The question was at which biaxial strain in the (110) plane the mean nearest-neighbour distance of GaMo3 (Pm-3n) reaches 2.5311 Å, within 0.0010 Å. We answered it with PET-OMAD-S calculations in UPET. The possible settings were -1.2, 0, +1.2 and +2.4 %, and runs were restricted to these.

The search began at 0 %. The result was 2.5277 Å. Because stretching a crystal usually moves its atoms apart and the last result was too low, the next setting followed directly: +2.4 %. Its run gave 2.5347 Å. A linear estimate from the last two runs gave about +1.2 %. At +1.2 %, the nearest available setting, the result was 2.5307 Å. It lay within the tolerance, and the search stopped there.